A wanted formation energy among crystals of space group I-42m

The search is among 8 crystals of space group I-42m. The target is a formation energy of -3.3551 eV/atom, within 0.0900 eV/atom. Calculations are made singly, with MACE-MPA-0 in MACE 0.3.16.

For each candidate, volume per atom has already been calculated. The results are given in the table.

```
candidate   volume per atom (Å³)
LiMn2InTe4                33.145
HfCo4Ge6                  14.803
MnAu2GeS4                 21.623
Cu3BiTe4                  29.491
TiMnCu2S4                 19.578
Ba6AlGaO10                17.913
ScGaAg2S4                 23.380
LuScAl2O6                  9.737
```

The choice is guided by earlier results for crystals of space group I-42m. In these, a larger volume per atom mostly went with a higher formation energy.

First, LiMn2InTe4 is calculated. The result is -0.4192 eV/atom. Too high a value is found. Next comes HfCo4Ge6, whose volume per atom is smaller, at 14.803 Å³. The result is -0.2926 eV/atom. The result for HfCo4Ge6 moved away from the target. This goes against the rule of thumb. So the volume per atom is not all that counts. The search is continued. Since the result is too high, we go to a smaller volume per atom: LuScAl2O6, at 9.737 Å³, gives -3.3266 eV/atom. The target of -3.3551 eV/atom is met by this crystal. The search stops here.